### Finding the share of Br replaced by Cl that gives Cs2Mg2I3Br3 (Pm) the wanted lattice parameter a

This entry searches for the share of Br replaced by Cl at which the lattice parameter a of Cs2Mg2I3Br3 (Pm) is 7.770 Å, allowing 0.005 Å. PBEsol calculations in VASP 6.6.1 supply the values. The setup allows runs at 0, 33.3, 66.7 and 100 %, with no settings in between or beyond these.

The first run, at 0 %, gives 7.836 Å. The value from the first run, taken at an end of the range, was too high. The settings left to try all lie on the same side of it. Of these, 66.7 % is next, with a result of 7.770 Å. The result is within the tolerance, so no further runs are needed. The search took two runs in total.